For CuBSe2 (I-42d), a minimum direct gap of 2.222 eV is wanted, within 0.010 eV. The strain along [110] under uniaxial stress that gives it is found from RS-DDH calculations in VASP. The crystal structures were relaxed beforehand with r2SCAN. This is a different method. Calculations can be carried out at -3, -1.5, 0, +1.5 and +3 %, and at no other settings.

First, 0 % is tried. It gives 2.281 eV.
Too high a value is obtained. One run does not show the direction. A second run is therefore made at +3 %, with 2.148 eV.
The last two runs are joined by a straight line. It meets the target at about +1.3 %. At +1.5 %, the nearest setting, 2.220 eV is found.
The tolerance is met, so no further runs are needed.